### Work function screening of films with (110) faces against a target value

The aim is to find which of 15 films with (110) faces has a work function of 2.443 eV, to within 0.060 eV. The work function is calculated for one candidate at a time with PBEsol in VASP 6.6.1.

The candidates and their mean nearest-neighbour distance, as obtained in earlier calculations, are tabulated below.

```
candidate       crystal structure                     film  mean nearest-neighbour distance (Å)
TiMoN(110)                 I4_1md                    5.9 Å                                1.964
Li2GaPTe(110)              P4/mmm                    5.0 Å                                2.530
VIr(110)                   P4/mmm                    5.8 Å                                2.586
Al3NiPtRh(110)               P4mm                    6.2 Å                                2.506
AlSb(110)                       –   8 Å, Sb at the surface                                2.740
Ba2Ca3(110)                     –  10 Å, Ba at the surface                                3.801
CuPt2W(110)                P4/mmm                    5.9 Å                                2.652
Ta4SeS(110)                  P4mm                    7.1 Å                                2.569
Mg2AgPt(110)               P4/mmm                    8.8 Å                                2.693
TaTe4(110)                 P4/mcc                   18.4 Å                                2.846
Al2CuAg(110)                 P4mm                    5.9 Å                                2.631
CoNi3B2(110)                 Fmm2                    3.6 Å                                1.938
SrB6(110)                   Pm-3m                   14.8 Å                                1.877
LiLu2Pt(110)              Heusler                    7.2 Å                                2.873
LaSb(110)               rock salt                   11.4 Å                                3.179
```

Previous results show a tendency, within films with (110) faces, for a larger mean nearest-neighbour distance to go with a smaller work function. This informs the order in which candidates are examined. Al2CuAg(110) is taken first, and its work function is 4.453 eV. This is too high, so a crystal with a larger mean nearest-neighbour distance comes next: Ba2Ca3(110), whose mean nearest-neighbour distance is 3.801 Å. It gives 2.411 eV. This crystal is therefore the one being looked for.